The goal is to find the pressure that brings the density of InTlPN (R3m) to 7.744 g/cm³, with a tolerance of 0.020 g/cm³. Each run is a PBEsol calculation in the unnamed code. You can only run the calculation at the following settings: 0, 1.5, 3 and 6 GPa.

At 0 GPa, the first calculation gives 7.244 g/cm³. At this point the result is too low, and pressure raises the density. The search therefore continues with 3 GPa, which yields 7.501 g/cm³. A straight line through the last two runs reaches the target at about 5.8 GPa. The nearest available setting is 6 GPa, which gives 7.731 g/cm³. The result is within the tolerance, and the search is finished after three runs.